This search covers 9 films that contain arsenic. The target is an electron affinity of 3.805 eV, within 0.030 eV, calculated with HSE06 in VASP for one candidate at a time. Structural relaxation had been carried out earlier with PBE, not with the method of these calculations.

For each candidate, previous calculations provide the band gap, as shown below.

```
candidate            crystal structure                    film  band gap (eV)
GaInAsP(11-20)                     R3m                   8.3 Å           1.86
Al4Sb2AsP(11-20)                   R3m                  10.5 Å           1.16
In2SbAs(11-20)                    P3m1                   6.8 Å           1.33
Al2BiAs(11-20)                     R3m                   8.6 Å           1.27
Zn2Si2BiAsP2(11-20)                  –  8 Å, Bi at the surface           0.20
AlInSbAs(11-20)                    R3m                   6.6 Å           0.90
Mg2AsI(11-20)                      R3m                   8.8 Å           2.00
AlGaSbAs(11-20)                   P3m1                   6.3 Å           1.18
Al5As4P(11-20)                     R3m                   6.0 Å           0.96
```

For films that contain arsenic, previous results indicate that the electron affinity is mostly smaller where the band gap is larger. Candidates are chosen accordingly. Starting with AlGaSbAs(11-20), the result is 4.308 eV. The value lies above the target. The next candidate has a larger band gap: GaInAsP(11-20), at 1.86 eV, which gives 3.623 eV. The value lies below the target. The next candidate has a smaller band gap: In2SbAs(11-20), at 1.33 eV, which gives 4.047 eV. Status: no match. Wanted band gap: between 1.33 eV and 1.86 eV, as inferred from the results so far and the search rule. Untried candidates in that range: none. Closest result: GaInAsP(11-20), 3.623 eV.